### Band gap among crystals that contain gallium

This entry searches 9 crystals that contain gallium for a band gap of 1.295 eV, allowing a deviation of 0.060 eV. Each candidate is calculated separately with PW91 in SIESTA 5.4.2. Before these calculations, the structures were relaxed with a different method, PBE. The following table gives the mean atomic mass of every candidate, which is available beforehand:

```
candidate     structure  mean atomic mass (u)
GaInO3              R32                 46.51
GaSb        zinc blende                 95.74
Ga2O3              Ia-3                 37.49
Li3Al2GaO6         P31m                 20.04
Sc3AlGaN5          Imm2                 30.16
Al3GaIn4N8           Cm                 45.13
GaIn2Sb3             Pm                110.77
ScGaN2             Pmmn                 35.67
Mn6GaAuC2        P4/mmm                 62.03
```

For crystals that contain gallium, previous results indicate that the band gap is mostly smaller where the mean atomic mass is higher. The choice of the next candidate is based on this trend.

Starting with GaIn2Sb3, one obtains a band gap of 0.000 eV. This is too low, so a crystal with a lower mean atomic mass is taken next: Mn6GaAuC2, whose mean atomic mass is 62.03 u. It gives 0.000 eV. A lower mean atomic mass is called for, as the last value was too low. For Li3Al2GaO6, with a mean atomic mass of 20.04 u, the calculation gives 1.274 eV. This value agrees with the target of 1.295 eV within the tolerance, so this crystal is the one sought.